Finding the biaxial strain in the (110) plane that gives TeSe2 (P4_32_12) the wanted density

Which biaxial strain in the (110) plane gives TeSe2 (P4_32_12) a density of 4.990 g/cm³, within 0.010 g/cm³? Calculations with PBE in GPAW will tell us. Before guessing, remember that the setting can only be -1, 0, +1 and +2 %, because those are the runs we are able to do.

The first run, at +1 %, gives 4.831 g/cm³. With the value too low, and given that stretching a crystal usually lowers its density, the next setting to try is -1 %. It gives 4.990 g/cm³. Here the result is inside the tolerance, and the search is done after two runs.